To find the biaxial strain in the (010) plane at which GeSnN2 (Ima2) has a minimum direct gap of 1.576 eV (within 0.020 eV), I ran a series of PBEsol calculations in GPAW. These values refer to structures relaxed beforehand with PBE. Please keep in mind that only -3, -1.5, 0, +1.5 and +3 % can be computed. Intermediate settings are not accessible.

At 0 %, the calculation gives 1.496 eV. Too low, but with only one run the direction is unknown. A run at -3 % gave 1.283 eV.

A straight line through the last two runs reaches the target at about +1.1 %. The nearest available setting is +1.5 %, which gave 1.573 eV. That is close enough to the target of 1.576 eV, and the search concludes after three runs.